Matching a target formation energy within crystals of space group I-42m

Which of 14 crystals of space group I-42m has a formation energy of -3.193 eV/atom, within 0.100 eV/atom? You calculate the formation energy for one candidate at a time with PBEsol in VASP. Previous calculations supply the volume per atom of all candidates, listed below.

```json
[
  {"candidate": "Cu2ZnSnSe4", "volume per atom (Å³)": 22.72},
  {"candidate": "Na2BeSnSe4", "volume per atom (Å³)": 26.08},
  {"candidate": "Ga3InP4", "volume per atom (Å³)": 21.30},
  {"candidate": "AlAgHg2S4", "volume per atom (Å³)": 23.00},
  {"candidate": "Al2GaPN4", "volume per atom (Å³)": 11.01},
  {"candidate": "InCd2CuS4", "volume per atom (Å³)": 22.73},
  {"candidate": "AlGa2InAs4", "volume per atom (Å³)": 24.04},
  {"candidate": "Al4GeSb2Te", "volume per atom (Å³)": 27.98},
  {"candidate": "KLaTi2O6", "volume per atom (Å³)": 11.73},
  {"candidate": "NbCu3Te4", "volume per atom (Å³)": 26.20},
  {"candidate": "Al4As3N", "volume per atom (Å³)": 18.88},
  {"candidate": "MnAg2GeTe4", "volume per atom (Å³)": 24.55},
  {"candidate": "Cu2HgSiS4", "volume per atom (Å³)": 18.82},
  {"candidate": "NaGdTi2O6", "volume per atom (Å³)": 11.03}
]
```

Among crystals of space group I-42m, those with a larger volume per atom mostly have a higher formation energy in earlier results, and this guides our choice.

The first candidate is AlGa2InAs4, and its formation energy comes out as -0.305 eV/atom. The result lies above the target. You move to a smaller volume per atom and pick NaGdTi2O6 (11.03 Å³), which yields -3.111 eV/atom. The value is close enough to -3.193 eV/atom, so this crystal is the answer.